Calculations with PBE in Quantum ESPRESSO determine at which strain along [001] under uniaxial stress the transverse strain of LuAuSn (half-Heusler) reaches 0.258 % within 0.050 %. Runs exist for -1.6, -0.8, +0.8 and +1.6 % and for no other setting.

We start at +0.8 %, which gives −0.256 %. The current value is too low, and a crystal that is stretched in one direction usually shrinks across it. Accordingly, −0.8 % is tried next and yields 0.261 %. This lies within tolerance, so the search stops after two runs. Interpolation between the runs places exactly 0.258 % at about −0.791 %.